At which thickness of a film with (110) faces does the mean nearest-neighbour distance of Nb (bcc) reach 2.7811 Å, within 0.0008 Å? Calculations with PET-OMAD-S in UPET answer this. The runs are limited to 6.9, 9.2, 11.5 and 13.8 Å.

A run at 9.2 Å comes first. It gives 2.7720 Å. Too low so far. To find the direction, we try 11.5 Å. The result is 2.7723 Å.

The direction was right, the step too short. So we continue to 13.8 Å. The result is 2.7814 Å. This is close enough to the target of 2.7811 Å. The search is complete.